One candidate at a time, the formation energy of 12 crystals that contain yttrium is calculated with PBEsol in VASP until one comes to -1.9394 eV/atom, within 0.0800 eV/atom. The table below lists the mean atomic mass already known for each candidate.

\begin{tabular}{lr}
\hline
candidate & mean atomic mass (u) \\
\hline
GdYPt2Sn2 (R3m) & 145.6 \\
BaY2CuO5 (Immm) & 51.0 \\
YSc2AlN4 (R-3m) & 32.7 \\
Y3ScO6 (P3m1) & 40.8 \\
LuYAl2O6 (P2\_1/c) & 41.4 \\
YAgTeO (R3m) & 85.1 \\
Y2Sc3N5 (R-3m) & 38.3 \\
YSc2InN4 (C2/m) & 43.7 \\
Y4Sc2GaInN8 (Cm) & 46.4 \\
CsYHgS3 (Cmcm) & 86.4 \\
Y2MgS4 (spinel) & 47.2 \\
Y2Sc2GaInN6 (C2) & 44.7 \\
\hline
\end{tabular}

The choice follows a trend seen in earlier results for crystals that contain yttrium: where the mean atomic mass is higher, the formation energy is mostly higher.

Run 1 is LuYAl2O6. Its formation energy is -3.1759 eV/atom. The value is below the target, so CsYHgS3 comes next. Its mean atomic mass, 86.4 u, is higher, and its result is -1.3441 eV/atom. The straight line through the last two results reaches the target at a mean atomic mass of about 71.8 u, and YAgTeO (85.1 u) is closest among those left. It gives -1.4335 eV/atom. The value is above the target, so Y2MgS4 comes next. Its mean atomic mass, 47.2 u, is lower, and its result is -1.9241 eV/atom. This is the crystal sought, and the search ends.